We run SevenNet 0.13.0 with SevenNet-l3i5 at several values of the strain along [110] under uniaxial stress until the volume per atom of SiC (zinc blende) lies within 0.02 Å³ of 10.41 Å³. We restrict the calculations to the settings -3, -1.5, 0, +1.5 and +3 %, since the setup admits no others.

The first run, at 0 %, gives 10.50 Å³.

So far the value is too high. We know that stretching a crystal usually gives it more volume. The next run therefore uses -1.5 % and returns 10.42 Å³. This lies within the tolerance, and the search ends after two runs.